The aim here is to find the strain along [001] under uniaxial stress that gives CoNi6Cu (P4/mmm) a uniaxial stress of 1.04 GPa, within 0.20 GPa. All runs use EAM, in LAMMPS 22 Jul 2025. Values can be obtained at -1.6, -0.8, +0.8 and +1.6 %, but not in between.

A first run is made at −1.6 %. The result is −1.96 GPa.
So far the value is too low. It is known that more stretching needs more tensile stress. The search therefore moves to −0.8 %, which gives −1.00 GPa.
A linear estimate from the last two runs puts the target near +0.90 %. The closest available setting is +0.8 %, which gives 1.04 GPa.
That is within the tolerance, so no further run is needed.